Calculations with rev-vdW-DF2 in VASP were used to find the biaxial strain in the (0001) plane that brings the density of Mo2Te3Se (P3m1) to 7.604 g/cm³ within 0.010 g/cm³. The computed settings are restricted to -0.75, 0, +0.75 and +1.5 %.

The first run, at 0 %, gives 7.523 g/cm³.

The value obtained so far is too low, and stretching a crystal usually lowers its density. The search therefore moved to -0.75 %, where the result is 7.609 g/cm³.

This meets the target within the tolerance, so the search terminates.